The mean nearest-neighbour distance of AlBN2 (P3m1) should reach 1.630 Å, within 0.001 Å. The biaxial strain in the (0001) plane needed for this is found from PBEsol calculations in VASP. Calculations are available only at the following settings: -2, -1, 0, +1 and +2 %.

At 0 %, the first run yields 1.641 Å. The value so far is too high. Since stretching a crystal usually moves its atoms apart, the next run uses -1 %, which gives 1.636 Å. By a linear estimate, the target lies at about -2.2 %. The next run uses the nearest available setting, -2 %, and gives 1.630 Å. The target of 1.630 Å is thus met within the tolerance, and the search stops here.